The task is to find the pressure at which SrIBr (P4/nmm) has a mean nearest-neighbour distance of 3.2789 Å, to within 0.0030 Å. Each run uses PET-OMat-S in UPET. Runs can only be done at 0, 0.5, 1 and 1.5 GPa. Nothing in between is available.

At 0 GPa, the first calculation yields 3.3421 Å. We know that pressure usually brings the atoms closer together. With the value so far too high, the next setting to try is 1 GPa. It gives 3.2992 Å. The linear estimate from the last two runs puts the target near 1.47 GPa. We run at 1.5 GPa, the closest setting, and obtain 3.2803 Å. This meets the tolerance, which ends the search after three runs.